The question addressed here is at which pressure the change in volume per atom of SnSiO4 (P2_1) comes to -19.6 %, allowing a deviation of 0.7 %. Calculations with PBE, run in VASP, are used to answer it. Runs can be carried out at 1.5, 3, 4.5 and 6 GPa and at no other settings.

The search begins at 1.5 GPa, where the result is -12.1 %. The search began at one end of the settings, where the result turned out too high. Only one direction was left open after that, and the following run, at 4.5 GPa, gave -19.8 %. That result lies close enough to the target of -19.6 %, and no further runs were needed. Between the runs, exactly -19.6 % would correspond to about 4.42 GPa, as estimated by interpolation.